Target volume per atom of Ga4Sb3As (Cm) and the corresponding biaxial strain in the (001) plane

The task is to find the biaxial strain in the (001) plane at which the volume per atom of Ga4Sb3As (Cm) reaches 28.62 Å³, to within 0.05 Å³. Calculations with MACE-MPA-0 in MACE 0.3.16 are used to answer it. Only the settings -1, 0, +1 and +2 % are available for calculation.

The first run, at -1 %, gives 27.93 Å³.
Because stretching a crystal usually gives it more volume, a value that is too low points towards +1 %. That setting is run next and yields 28.61 Å³.
This meets the target of 28.62 Å³ within tolerance. The search is complete after two runs.